Using PBEsol in GPAW, we went through 10 films that contain hafnium one candidate at a time, looking for one with a minimum direct gap of 2.325 eV, within 0.100 eV. Each candidate's mean nearest-neighbour distance is already available from earlier calculations, and we list these values here.

```
candidate      crystal structure    film  mean nearest-neighbour distance (Å)
BaHfTe3(100)                Pnma  16.1 Å                                 2.90
HfSnS3(010)                 Pnma   5.5 Å                                 2.45
Y2HfO5(001)                 Cmcm   5.4 Å                                 2.07
HfTiO4(001)                 P2_1  10.1 Å                                 1.97
HfC(110)             zinc blende   7.1 Å                                 2.10
ZrHfO4(001)               P2_1/c  10.7 Å                                 2.01
HfGeO4(001)               I4_1/a   7.9 Å                                 1.84
HfSO(001)                  P2_13   8.5 Å                                 2.15
HfSiO4(100)              P-42_1m   4.5 Å                                 1.70
Cs2HfCl6(111)              Fm-3m   5.9 Å                                 2.69
```

For films that contain hafnium, earlier results indicate that the minimum direct gap is mostly smaller where the mean nearest-neighbour distance is larger. We rely on this when choosing candidates.

The search starts with HfTiO4(001), which gives 2.681 eV. The result exceeds the target, which points to a larger mean nearest-neighbour distance. We therefore take Y2HfO5(001) (2.07 Å) and obtain 2.860 eV. The result for Y2HfO5(001) moved away from the target, against the rule of thumb, so the mean nearest-neighbour distance is not all that matters here. We continue the search. Since the value is too high, the next candidate should have a larger mean nearest-neighbour distance. We chose HfSO(001), with 2.15 Å, and found 2.388 eV. The result falls within the tolerance, so this is the crystal the search was after.